### Finding a crystal with a given minimum direct gap among crystals that contain antimony

Among 15 crystals that contain antimony, we looked for a crystal whose minimum direct gap came to 8.4 eV, to within 0.3 eV, running PBE0@PBE in GPAW for one candidate at a time. All the crystal structures had been relaxed beforehand with PBEsol, and those were the structures the calculations used.

We already had the mean atomic mass for each candidate, as the table below shows.

```json
[
  {"candidate": "AlGa2Sb3 (Cm)", "mean atomic mass (u)": 89},
  {"candidate": "AlIn2Sb3 (P3m1)", "mean atomic mass (u)": 104},
  {"candidate": "K2NbSbO6 (P4/mmm)", "mean atomic mass (u)": 39},
  {"candidate": "K3Sb (P6_3/mmc)", "mean atomic mass (u)": 60},
  {"candidate": "Al3Sb2As (P3m1)", "mean atomic mass (u)": 67},
  {"candidate": "BSb (zinc blende)", "mean atomic mass (u)": 66},
  {"candidate": "AlIn2Sb3 (I-4m2)", "mean atomic mass (u)": 104},
  {"candidate": "TaSbO4 (Pmn2_1)", "mean atomic mass (u)": 61},
  {"candidate": "B2SbP (R3m)", "mean atomic mass (u)": 44},
  {"candidate": "NaSbF6 (Fm-3m)", "mean atomic mass (u)": 32},
  {"candidate": "AlGa4Sb5 (I-4)", "mean atomic mass (u)": 91},
  {"candidate": "CaSbCN (R3m)", "mean atomic mass (u)": 47},
  {"candidate": "LiSbF6 (R-3)", "mean atomic mass (u)": 30},
  {"candidate": "LaSb3O9 (C222_1)", "mean atomic mass (u)": 50},
  {"candidate": "Al2InSbAs2 (I-4m2)", "mean atomic mass (u)": 73}
]
```

We relied on a trend from earlier results for crystals that contain antimony: a higher mean atomic mass mostly came with a smaller minimum direct gap.

1. Our first calculation was for AlIn2Sb3 (I-4m2) and gave a minimum direct gap of 1.4 eV.
2. To bring the value up, the next pick had a lower mean atomic mass. It was LiSbF6, whose mean atomic mass was 30 u, and the result was 8.3 eV.

So this was the crystal we had been looking for.